### Search for the share of Rb replaced by Cs that gives RbH (rock salt) a target lattice parameter a

The question is at which share of Rb replaced by Cs the lattice parameter a of RbH (rock salt) reaches 6.3758 Å, within 0.0200 Å. Calculations with r2SCAN in the unnamed plane-wave code answer it. The set of accessible settings is limited to 0, 25, 50, 75 and 100 %.

The first run is made at 25 %. It gives 6.1192 Å.

The value is too low. A single run cannot show the direction. So a second run is made at 50 %, giving 6.2182 Å.

The last two results define a straight line. It meets the target near 90 %. The next run is at 100 %, the nearest available setting, and gives 6.3796 Å.

The target of 6.3758 Å is met within the tolerance. The search stops here.